Selecting from crystals that contain tungsten by formation energy

The candidates are 10 crystals that contain tungsten. The goal is a formation energy of -0.600 eV/atom, within 0.050 eV/atom. Each candidate is calculated separately with LDA in SIESTA. The search uses the known mean atomic mass of each candidate, given below.

```
candidate         mean atomic mass (u)
HfW2S6 (P3m1)                    82.06
WMoS6 (P4/mmm)                   59.02
WSiGe (I4mm)                     94.85
WMoTe4 (Pmma)                   131.70
FeCoNiW (Cmme)                   89.33
TaWMoSi6 (Cm)                    69.92
CoRu2W (P-6m2)                  111.23
WTe2 (P6_3/mmc)                 146.35
NbW2MoS8 (P-6m2)                 67.75
ReWSe2S2 (P3m1)                  98.69
```

Earlier results for crystals that contain tungsten show that those with a higher mean atomic mass mostly have a higher formation energy. This guides the choice of candidates.

The search starts with NbW2MoS8. The result is -1.180 eV/atom. The value falls short of the target. A crystal with a higher mean atomic mass is chosen next: ReWSe2S2, at 98.69 u. It gives -0.612 eV/atom. The target of -0.600 eV/atom is met by this crystal. The search stops after two runs.